The exercise asked at which biaxial strain in the (001) plane the density of AgHgSI (Pmma) reached 6.21 g/cm³, within 0.01 g/cm³. Calculations with PET-OMat-S in UPET were used to answer it. Calculations were limited to the settings 0, +0.8, +1.6 and +2.4 %.

A first run was made at +0.8 %. It gave 6.24 g/cm³.

At this stage the value was too high. It is known that stretching a crystal usually lowers its density. The search therefore continued with +1.6 %, and the result was 6.21 g/cm³.

This fell within the tolerance, so the search was complete after two runs.